We have 13 barium-doped crystals and want one whose maximum gap near the Fermi level is 1.1 eV, give or take 0.2 eV. The maximum gap near the Fermi level is calculated with PBEsol in GPAW, one candidate at a time. From previous calculations we know the distance to the site's neighbours for every candidate. Here they are:

```
candidate   crystal structure                      defect  mean distance to neighbours (Å)
CsRbNaScF6              F-43m  Ba-doped, cell of 40 atoms                             2.88
K4ZnP2                   R-3m  Ba-doped, cell of 28 atoms                             3.63
CsRbPtI6                F-43m  Ba-doped, cell of 36 atoms                             3.82
CsKH2F4                  I422  Ba-doped, cell of 32 atoms                             2.70
KMgP                   P4/nmm  Ba-doped, cell of 24 atoms                             3.55
Sr3CaSe4                Pm-3m  Ba-doped, cell of 32 atoms                             3.15
CaH2                     Pnma  Ba-doped, cell of 24 atoms                             2.58
Rb2SnBr6                Fm-3m  Ba-doped, cell of 36 atoms                             3.60
SrB4S7                 Pmn2_1  Ba-doped, cell of 48 atoms                             3.28
K3LiGe4                  Pnma  Ba-doped, cell of 32 atoms                             3.83
PbF2                 fluorite  Ba-doped, cell of 24 atoms                             2.63
Cs3RbF4                 Pm-3m  Ba-doped, cell of 32 atoms                             2.61
K3ZnH5                 I4/mcm  Ba-doped, cell of 36 atoms                             2.89
```

Earlier results for barium-doped crystals show that those with a larger distance to the site's neighbours mostly have a smaller maximum gap near the Fermi level. We use this to guide the choice.

Our first calculation, for Ba-doped Sr3CaSe4, gives 2.0 eV. That is too high, so we moved to a crystal with a larger distance to the site's neighbours: Ba-doped SrB4S7, at 3.28 Å. It gives 2.6 eV. Contrary to the rule of thumb, Ba-doped SrB4S7 took us further from the target. Clearly the distance to the site's neighbours doesn't decide everything, and the search goes on. To bring the value down to the target, we chose a crystal with a larger distance to the site's neighbours, namely Ba-doped K4ZnP2 at 3.63 Å. The result is 1.0 eV. So this is the crystal we were looking for, and the search ends after three runs.